## Finding the pressure that gives SiGeO4 (Fmmm) a target mean nearest-neighbour distance

At which pressure does the mean nearest-neighbour distance of SiGeO4 (Fmmm) reach 1.633 Å, within 0.002 Å? This is answered here by calculations with MACE-MPA-0 in MACE 0.3.16. For reference, the available settings are 0, 3, 6 and 12 GPa, and no others.

Starting at 0 GPa, the calculation gives 1.657 Å. So far the result is too high, and pressure usually brings the atoms closer together. The search therefore continues with 3 GPa, and the value becomes 1.644 Å. The last two points define a straight line that meets the target at about 5.5 GPa. At 6 GPa, the closest available setting, the value is 1.633 Å. With this, the target of 1.633 Å is reached within the tolerance, and no further runs are needed.